The question here is at which share of Se replaced by Te the mean nearest-neighbour distance of Sn4Se3S5 (Pm) reaches 2.6396 Å, within 0.0030 Å. We answer it with PBE+D3(BJ) calculations in VASP. For this question the available settings are 0, 33.3, 66.7 and 100 %. Intermediate values cannot be run.

The search begins at 100 %, with a result of 2.6907 Å. Because the first run already sat at the end of the range and came out too high, every remaining setting lies on one side of it. We therefore continued with 66.7 % and obtained 2.6681 Å. A linear estimate from the last two runs puts the target near 25 %. We run at 33.3 %, the closest setting available, and get 2.6395 Å. With this result inside the tolerance, the search is complete. It took three runs in total.